## Finding the strain along [001] under uniaxial stress that gives ZrHfSi2Ge2 (C2) a target volume per atom

At which strain along [001] under uniaxial stress does the volume per atom of ZrHfSi2Ge2 (C2) reach 16.82 Å³, within 0.01 Å³? Answered by PBEsol calculations in CP2K 2026.2. Settings other than -2.25, -1.5, -0.75 and 0 % cannot be run.

First run at -0.75 %: 16.96 Å³. The result so far is too high, and stretching a crystal usually gives it more volume. -2.25 % is therefore next and gives 16.82 Å³. That meets the target of 16.82 Å³ within tolerance after two runs. Search complete.